Finding the biaxial strain in the (0001) plane that gives Y3InN4 (R-3m) its target in-plane stress

The question for Y3InN4 (R-3m) is at which biaxial strain in the (0001) plane its in-plane stress reaches −9.03 GPa, within 0.90 GPa. We answer it with PBE calculations in the unnamed plane-wave code. We can run the calculations at -2.4, -1.2, +1.2 and +2.4 % and at no other settings.

We start at −1.2 % and get −4.50 GPa. So far the result is too high. We know that more stretching needs more tensile stress, so that points to −2.4 % as the next setting. It gives −9.41 GPa. Close enough to the target of −9.03 GPa, so we are done after two runs. Interpolated between runs, the setting for exactly −9.03 GPa comes to about −2.31 %.